For ZrHfS4 (single layer), find the strain along a shortest lattice vector under uniaxial stress at which the minimum direct gap comes to 1.00 eV within 0.01 eV. Each run is a calculation with LDA in SIESTA 5.4.2. The setting must be one of 0, +1.2, +2.4 and +3.6 %, as no other runs are possible.

To begin, 0 % is tried, giving 0.91 eV.
Result of the first run: too low, at an extreme setting. That leaves the settings on one side only. Next: +2.4 %, which gives 0.97 eV.
By a linear estimate from the last two runs, the target lies near +3.6 %. The closest setting available, +3.6 %, gives 1.00 eV.
The search therefore ends here, after three runs, with a result close enough to 1.00 eV.

The table below collects every run from the steps above, in the order they were carried out.

| strain (%) | minimum direct gap (eV) |
|---|---|
| 0 | 0.91 |
| 2.4 | 0.97 |
| 3.6 | 1.00 |